Which of these 12 crystals that contain strontium has a density of 9.28 g/cm³, within 0.20 g/cm³? We calculate the density one candidate at a time with PET-MAD-S 1.6 in UPET 0.3.1.

Each candidate's mean atomic mass is known in advance, and the list is below.

```
candidate           mean atomic mass (u)
RbSrCl3 (P4/mbm)                    55.9
BaSrZnAs2 (P3m1)                    88.0
SrBi3 (Cu3Au type)                 178.6
SrCd2P2 (P-3m1)                     74.9
SrMgH4 (P4/mmm)                     19.3
Sr3Bi2O8 (R-3m)                     62.2
SrNbSeO2 (P4/mmm)                   58.3
SrCaHf2O6 (P4/mmm)                  58.1
Sr2TiO4 (I4/mmm)                    41.0
Sr2Bi (I4/mmm)                     128.1
SrAlS2F (P4/mmm)                    39.5
BaSrTa2O6 (P4/mmm)                  68.3
```

Among crystals that contain strontium, a higher mean atomic mass has mostly gone with a higher density in earlier results, so that is our guide here. First up is RbSrCl3, with a density of 2.72 g/cm³. That is too low, so we moved to a crystal with a higher mean atomic mass: SrBi3, at 178.6 u. It gives 9.23 g/cm³. So this is the crystal we were looking for, and the search ends after two runs.